The basal-plane Drude plasma energy of TiAl (P4/mmm) as a function of pressure, with a search for a target value

Using PBE in GPAW, I searched for the pressure that gives TiAl (P4/mmm) a basal-plane Drude plasma energy of 5.15 eV, within 0.01 eV. I can give results for 0, 1.5, 3 and 6 GPa only, since these are the settings at which runs are possible.

My first run is at 0 GPa and yields 4.95 eV.

The first run uses the setting at one end of the range and gives a value that is too low. Only settings on one side remain, so 3 GPa comes next. It gives 5.05 eV.

Drawing a straight line through the last two results, I expect the target at about 6.0 GPa. At 6 GPa, the nearest setting, I get 5.15 eV.

This result is within the tolerance, which ends the search after three runs.